**Crystals of three elements screened by effective hole mass**

We look for an effective hole mass of 1.5 mₑ, within 0.1 mₑ, among 12 crystals of three elements. The effective hole mass is calculated with PBE in CP2K, one candidate at a time. We did not relax the structures with the same method. That step was done with PBEsol.

From earlier calculations, each candidate has a known minimum direct gap. The table collects them.

```
candidate,minimum direct gap (eV)
Li7VO6 (R3),1.9
YGaN2 (P-3m1),0.6
Li5PO (F-43m),0.7
ZrGeO3 (Pnma),2.2
Sc2SnO5 (Pnma),3.2
ScTaO4 (I-4m2),3.2
WSn2O5 (C2/m),2.6
Mg6ZnO7 (R-3m),3.5
Si4Ge5Sn (Cm),0.6
Hf3SiO8 (I-42m),4.9
Ga3InP4 (R3m),1.1
Sn2TeO5 (C2/c),1.4
```

To choose, we use what earlier results show for crystals of three elements. Those with a larger minimum direct gap mostly have a larger effective hole mass as well.

Our first calculation is for WSn2O5. It gives 1.8 mₑ. Too high. The next candidate should have a smaller minimum direct gap. We choose ZrGeO3, whose minimum direct gap is 2.2 eV, and get 1.5 mₑ. It meets the target within the tolerance. We have found our crystal.